This search goes through 15 crystals of space group P4mm to find a formation energy of −0.882 eV/atom, within 0.100 eV/atom. One candidate is calculated at a time, using r2SCAN+rVV10 in the unnamed code.

The mean nearest-neighbour distance of each candidate is known from earlier calculations:

| candidate | mean nearest-neighbour distance (Å) |
|---|---|
| ZnGeSe2 | 2.5434 |
| TiSnPb2O6 | 2.0490 |
| ZnPbO2 | 2.0899 |
| Ba2TiPbO6 | 2.1402 |
| LaBiI2O2 | 2.7149 |
| TaNbRu3W | 2.6683 |
| ZnSnO2 | 2.0445 |
| Al6Ni2PtRh3 | 2.5358 |
| GeSnTe2 | 2.9361 |
| CdSnTe2 | 2.9295 |
| YCuCl2F2 | 2.3051 |
| ZnGeO2 | 1.9940 |
| GeSnS2 | 2.5863 |
| Cu2Bi2SeSO2 | 2.3507 |
| SrTiO3 | 2.0827 |

Among crystals of space group P4mm, a larger mean nearest-neighbour distance mostly goes with a higher formation energy, according to earlier results. The search uses this as a guide.

First comes ZnPbO2, with a formation energy of −1.212 eV/atom. Too low. The search moves to a larger mean nearest-neighbour distance and takes Ba2TiPbO6 (2.1402 Å). Its result is −2.735 eV/atom. The result for Ba2TiPbO6 moved away from the target, against the rule of thumb. So the mean nearest-neighbour distance is not all that counts. The search goes on. Since the value is too low, TaNbRu3W is chosen next for its larger mean nearest-neighbour distance, 2.6683 Å. It gives −0.126 eV/atom. A straight line through the last two results puts the target at a mean nearest-neighbour distance of about 2.5153 Å. Of the remaining candidates, Al6Ni2PtRh3 comes nearest, with 2.5358 Å, and gives −0.947 eV/atom. That settles it: this is the crystal that was looked for.